### A wanted ionisation energy within a set of films that contain oxygen

Which of these 10 films that contain oxygen has an ionisation energy of 6.57 eV, within 0.10 eV? We calculate the ionisation energy with PBEsol in CP2K, one candidate at a time. The crystal structures were relaxed beforehand with a different method, PBE.

From earlier calculations we already know the band gap of every candidate. These values are collected in the following table.

<table>
<tr><th>candidate</th><th>crystal structure</th><th>film</th><th>band gap (eV)</th></tr>
<tr><td>Zr3HfO8(010)</td><td>Immm</td><td>10.4 Å</td><td>2.6</td></tr>
<tr><td>ScAlO3(001)</td><td>C2/m</td><td>5.8 Å</td><td>3.3</td></tr>
<tr><td>LaLuO3(11-20)</td><td>P3m1</td><td>3.8 Å</td><td>2.9</td></tr>
<tr><td>ZrTiN2O(010)</td><td>Cc</td><td>5.4 Å</td><td>1.8</td></tr>
<tr><td>Ba2HfO4(001)</td><td>I4/mmm</td><td>13.5 Å</td><td>2.9</td></tr>
<tr><td>Al2O3(100)</td><td>C2/m</td><td>5.8 Å</td><td>4.1</td></tr>
<tr><td>Rb2O(10-11)</td><td>R-3m</td><td>10.9 Å</td><td>0.4</td></tr>
<tr><td>TaVO5(100)</td><td>Pmn2_1</td><td>5.6 Å</td><td>1.5</td></tr>
<tr><td>LaCuSeO(100)</td><td>P4/nmm</td><td>6.1 Å</td><td>1.0</td></tr>
<tr><td>LuTaO4(001)</td><td>P2/c</td><td>7.9 Å</td><td>3.1</td></tr>
</table>

For films that contain oxygen, earlier results give a useful rule: the band gap and the ionisation energy mostly rise together, so a larger band gap points to a higher ionisation energy. We let this guide the search. The first candidate is LaCuSeO(100), and its ionisation energy comes out as 3.33 eV. Since we are below the target, we move to a larger band gap. The candidate is LuTaO4(001) (3.1 eV), and it gives 6.33 eV. A linear estimate from the last two results points to a band gap near 3.3 eV. The closest remaining candidate is ScAlO3(001) (3.3 eV), which gives 6.58 eV. This result agrees with 6.57 eV within the tolerance, and the search ends with this crystal after three runs.